**The product of resistivity and mean free path of crystals of space group C2/m: a search for a target value**

Here we search among crystals. There are 9 crystals of space group C2/m to choose from. We want a product of resistivity and mean free path of 14.147 ×10⁻¹⁶ Ω m² (within 0.300 ×10⁻¹⁶ Ω m²). Each calculation uses VASP with PBE and covers one candidate.

Before we start, here is the volume per atom of each candidate, taken from earlier calculations.

```
candidate	volume per atom (Å³)
AlRh	13.97
CoTc	12.38
RuOs	14.02
PtTe2	25.86
HfTi	19.96
AlNi5	11.17
ZrHf	22.92
CoRh	12.67
CoIr	12.81
```

In earlier results for crystals of space group C2/m, volume per atom and product of resistivity and mean free path mostly rise together. So we pick candidates by their volume per atom. We begin with AlRh. Its calculated product of resistivity and mean free path is 9.950 ×10⁻¹⁶ Ω m². With the result below the target, the search moved to HfTi, whose volume per atom is larger at 19.96 Å³, and obtained 12.603 ×10⁻¹⁶ Ω m². A linear estimate gives a volume per atom of about 23.45 Å³. We choose ZrHf, whose volume per atom of 22.92 Å³ is the closest remaining. The calculation gives 14.269 ×10⁻¹⁶ Ω m². That is our crystal. In total we made three runs.